I ask at which pressure the band gap of YScAlN3 (I4mm) reaches 0.331 eV, within 0.009 eV, and answer it with PBE calculations in Quantum ESPRESSO 7.5. I can only run calculations at the following settings: 0, 3, 6, 9 and 12 GPa.

A first calculation at 0 GPa yields 0.452 eV. I began at an extreme setting, and the value came out too high. That leaves the settings on a single side, and of these I take 3 GPa next. The result is 0.400 eV. Drawing a straight line through the two latest results, I expect the target at roughly 7.0 GPa. The nearest setting I can use is 6 GPa. It gives 0.352 eV. I keep going the same way, to 12 GPa, since the last step did not go far enough. It yields 0.265 eV. With the target enclosed by the runs at 6 GPa and 12 GPa, I take 9 GPa from the interval between them and obtain 0.307 eV. I end the search without a match. Between 6 GPa and 9 GPa, two neighbouring settings, the result passes 0.331 eV, yet both fall outside the tolerance. Of the two, 6 GPa comes closest with 0.352 eV. Interpolating linearly, I place the target at about 7.4 GPa.